**Search of point defects in crystals that contain nitrogen for a given defect formation energy**

PBEsol calculations in VASP, one candidate at a time, seek a defect formation energy of -1.35 eV (within 0.30 eV) among 10 point defects in crystals that contain nitrogen.

Earlier calculations give the following values of outward shift of the neighbours for the candidates:

```
candidate   crystal structure                                                                  defect  mean outward shift of neighbours (Å)
ScGaInN3                 P3m1                     N vacancy (next to 3 In and 3 Sc), cell of 23 atoms                                  0.00
Hf2NbMoN4               P-6m2                     N vacancy (next to 3 Hf and 3 Nb), cell of 31 atoms                                  0.00
Ti2InN3                 P-3m1                              N vacancy (next to 6 Ti), cell of 23 atoms                                  0.08
Ti2CN                  P4/mmm      N vacancy, +1% biaxial strain in the (001) plane, cell of 31 atoms                                  0.11
ZrHfN2                  P-6m2  Hf vacancy, −1.2% biaxial strain in the (0001) plane, cell of 35 atoms                                  0.10
Si3GeSn2N8                 Pm                       Ge-on-Sn antisite (site 1 of 2), cell of 28 atoms                                 -0.15
Zr4C3N                  Pm-3m                      Zr vacancy (next to 4 C and 2 N), cell of 31 atoms                                  0.11
YSc3InN5                   Cm                     N vacancy (next to 2 In and 4 Sc), cell of 29 atoms                                  0.06
W2MoN3                    R32                                             W vacancy, cell of 23 atoms                                  0.06
Sc3Ga2N5                 C2/m                                            Ga vacancy, cell of 29 atoms                                  0.16
```

For point defects in crystals that contain nitrogen, earlier results link a larger outward shift of the neighbours mostly to a higher defect formation energy. The search uses this to choose candidates. The first candidate is the Zr vacancy in Zr4C3N, with a defect formation energy of 7.42 eV. Too high. Next is the N vacancy in ScGaInN3, whose outward shift of the neighbours is smaller at 0.00 Å, giving 2.78 eV. Too high, hence a smaller outward shift of the neighbours. The Ge-on-Sn antisite in Si3GeSn2N8, at -0.15 Å, gives -1.44 eV. With the result inside the tolerance of the target, this crystal is the one sought. The search took three runs.